To identify a crystal with a formation energy of -2.57 eV/atom (tolerance 0.10 eV/atom) among 12 crystals that contain potassium, candidates were calculated sequentially with PBE in VASP 6.6.1. For all candidates the mean atomic mass is available in advance:

```
candidate	structure	mean atomic mass (u)
KNaNb2O6	R3	34.4
KLuS2	R-3m	69.5
KBaFe4As4	Cmmm	69.9
KNbO3	cubic perovskite	36.0
K4Sb2O5	Amm2	43.6
KCuMoN2	P-4m2	45.3
KFeTe2	C2/c	87.5
KAg3	Cu3Au type	90.7
KZr2BiSe6	P4/mmm	90.4
K2PbPBr	Cmmm	79.3
K2NiPbAs2	Cmce	82.3
KAg2AuO2	Imm2	80.6
```

For crystals that contain potassium, earlier results indicate that a higher mean atomic mass mostly goes with a higher formation energy. The next candidate is chosen on this basis. KAg2AuO2 is calculated first and gives -0.22 eV/atom. The result exceeds the target. The next candidate has a lower mean atomic mass: KNbO3 (36.0 u), which gives -2.55 eV/atom. Result: KNbO3, with -2.55 eV/atom. The target of -2.57 eV/atom is met after two runs.